The question considered is which biaxial strain in the (001) plane brings the mean nearest-neighbour distance of Ni3Si2Ge (P2_1/m) to 2.370 Å, with a tolerance of 0.001 Å. It is answered by PET-OMat-S calculations in UPET. Results exist for the settings -1, 0, +1 and +2 % only. Intermediate settings were not computed.

A first calculation at 0 % gives 2.359 Å. As stretching a crystal usually moves its atoms apart, and the value obtained so far was too low, the search continued with +1 %. The result was 2.367 Å. The change was in the correct direction but too small, so the search continues to +2 %, which gives 2.372 Å. For this entry no available setting is accepted. The target, 2.370 Å, falls between the results at +1 % and +2 %, two neighbouring settings, and neither is within the tolerance. The closest value, 2.372 Å, comes from +2 %. On a straight line between the two results the target corresponds to about +1.6 %.